In this example, runs with PBE0 in the unnamed plane-wave code are made at different settings of thickness of a film with (11-20) faces until the ionisation energy of Ga2InAs2P (P3m1) lies within 0.010 eV of 5.821 eV. The structures used here come from an earlier relaxation with PBE. The setting can take only the values 4.1, 6.2, 8.2 and 10.3 Å, and each run uses one of these.

The first run, at 6.2 Å, gives 5.843 eV. This is too high. One run does not show which direction to take, so a second run is made at 4.1 Å, giving 6.093 eV. The result moved in the wrong direction. A run at 8.2 Å, on the other side, gives 5.816 eV. This agrees with the target of 5.821 eV to within the tolerance, which ends the search after three runs.